Task: among 12 crystals that contain oxygen, find one with a minimum direct gap of 5.633 eV, within 0.100 eV. The minimum direct gap is calculated one candidate at a time with PBEsol0 in the unnamed code. Before these calculations, all structures had been relaxed with PBE. Candidates with their known mean atomic mass:

```
candidate         structure  mean atomic mass (u)
Y2SiGeO7                 Cm                  35.5
YAlO3      cubic perovskite                  32.8
Na4SiGeO6                Cm                  24.1
La2O3                 P-3m1                  65.2
LiAu7O4                C2/m                 120.8
Y2TaPO8                  Cm                  43.1
SnO2                 P3_221                  50.2
LaScAl2O6            P2_1/c                  33.4
AuReO4               I4_1/a                  74.5
Sr2MgWO6               I4/m                  47.9
Sc2SiGeO7                Cm                  27.5
ZrHfGe2O8                Cm                  45.2
```

In earlier results on crystals that contain oxygen, mean atomic masses and minimum direct gaps mostly move in opposite directions: a higher mean atomic mass, a smaller minimum direct gap. That guides the choice.

First up: Sc2SiGeO7. Result: 7.188 eV. Above target, so SnO2 is chosen for its higher mean atomic mass of 50.2 u. It yields 4.089 eV. Joining the last two results by a straight line points to a mean atomic mass of roughly 38.9 u. Y2SiGeO7 lies nearest with 35.5 u and yields 6.751 eV. Linear estimate from the last two results: a mean atomic mass near 41.7 u. Of the remaining candidates, Y2TaPO8, at 43.1 u, comes nearest. Result: 5.625 eV. With this result, the crystal sought is identified.